Target: mean nearest-neighbour distance of Si7C (Amm2) equal to 2.1386 Å, tolerance 0.0004 Å. Variable: strain along [010] under uniaxial stress. Method: PBEsol. Program: GPAW 26.7.0. Runs are available only at the following settings: -1, -0.5, 0, +0.5 and +1 %.

First run: setting 0 %, result 2.1406 Å. The current result is too high. It is known that stretching a crystal usually moves its atoms apart. Accordingly, -1 % is chosen next. Result: 2.1363 Å. A straight line through the two most recent results crosses the target at approximately -0.47 %. Calculated at -0.5 %: 2.1383 Å. This value lies within the tolerance around the target of 2.1386 Å, so the search stops here.